The aim is to identify, among 10 crystals of space group P4/nmm, a crystal whose formation energy is -0.58 eV/atom within 0.07 eV/atom. Candidates are calculated sequentially with PBEsol, using the unnamed plane-wave code. For each candidate, the volume per atom from earlier calculations is given in the following table.

| candidate | volume per atom (Å³) |
|---|---|
| CeSnO4 | 12.11 |
| CdCoO2 | 11.21 |
| TiVAs | 15.37 |
| TiVC | 11.37 |
| CaCdO2 | 13.19 |
| TiVN | 10.77 |
| TaNi | 14.07 |
| TaPd | 16.11 |
| TaRh | 15.76 |
| CdHgO2 | 13.54 |

Among crystals of space group P4/nmm, a larger volume per atom has in earlier results mostly gone with a higher formation energy, and the choice is made accordingly.

CdCoO2 is calculated first. Its formation energy is -0.71 eV/atom. This is below the target, so a crystal with a larger volume per atom is taken next: TiVC, with a volume per atom of 11.37 Å³. It gives -0.60 eV/atom. With this result the target of -0.58 eV/atom is met within the tolerance, and the search among the crystals ends here.